Calculations with PET-OMat-S in UPET are made for one candidate at a time to find which of 12 crystals of four elements has a mean nearest-neighbour distance of 2.9284 Å to within 0.0300 Å.

For guidance, the mean atomic mass of each candidate is known and tabulated here.

```
candidate    structure  mean atomic mass (u)
MgCd3HgSe5          Cm                 95.70
ZrHfNb2O8         Pmm2                 48.63
AuPtGe5Sn3          P1                111.13
CoGeSnO4            Pm                 44.90
Ti4AlGaC2        P-6m2                 39.02
MgTi2PbO6         Pmm2                 42.32
Al5GaSbP5           Cm                 40.11
Mg8Te2Se3S3       P3m1                 48.92
TiTa2NbC4         Cmmm                 68.84
LiMg6MnO8       P4/mmm                 20.98
Ag3Au2PdSn2         Pm                132.67
Hf2NbCN2          P3m1                 81.65
```

Guiding rule, from earlier results for crystals of four elements: the mean atomic mass and the mean nearest-neighbour distance mostly rise together, so a higher mean atomic mass points to a larger mean nearest-neighbour distance.

Run 1: CoGeSnO4, 1.9319 Å. The value falls short of the target. Next is Ag3Au2PdSn2, which has a higher mean atomic mass (132.67 u). Result: 2.9226 Å. That matches the target of 2.9284 Å, so this crystal is the one sought. The search is complete after two runs.